The task is to find the biaxial strain in the (001) plane at which the volume per atom of AlGa5As6 (Cm) reaches 23.67 Å³, within 0.03 Å³. We answer this with GFN1-xTB calculations in tblite. In this workflow the setting can take the values -1, -0.5, 0, +0.5 and +1 % and nothing in between.

A first run at -0.5 % yields 23.48 Å³. So far the result is too low, and stretching a crystal usually gives it more volume. The search therefore moves to 0 %, on the side that corrects this, and obtains 23.62 Å³. The last step went the right way but not far enough, so the next run is at +0.5 %, further on. It gives 23.76 Å³. Since 0 % and +0.5 % are neighbours and their results enclose 23.67 Å³ without either being within the tolerance, no available setting satisfies the criterion. The closest result, 23.62 Å³, comes from 0 %. A straight line drawn between the two results meets the target at about +0.18 %.